**Searching crystals of space group Imm2 for a chosen effective hole mass**

Here we look for a crystal with an effective hole mass of 3.73 mₑ, within 0.01 mₑ, among 11 crystals of space group Imm2. One candidate at a time is calculated with r2SCAN using the unnamed plane-wave code.

Here is the band gap of every candidate, taken from earlier calculations:

```
candidate       band gap (eV)
Al3As2P                  1.79
Al2In3As5                0.94
K4ZrCO6                  3.80
AlGa2Sb2As               0.99
MgZn4S5                  2.90
Ga5As2P3                 1.64
Na2LiLu3Rh3Sb3           0.43
Mg5Hg2Te6Se              1.63
Al5As2P3                 1.67
In5As2P3                 0.57
Al2In3P5                 1.91
```

Among crystals of space group Imm2, those with a larger band gap have mostly shown a larger effective hole mass in earlier results. That rule guides the choice here. To start, we calculate Ga5As2P3 and obtain 0.20 mₑ. Because the result is too low, we choose K4ZrCO6, whose band gap of 3.80 eV is larger. Its result is 3.73 mₑ. This crystal matches the target, which ends the search after two runs.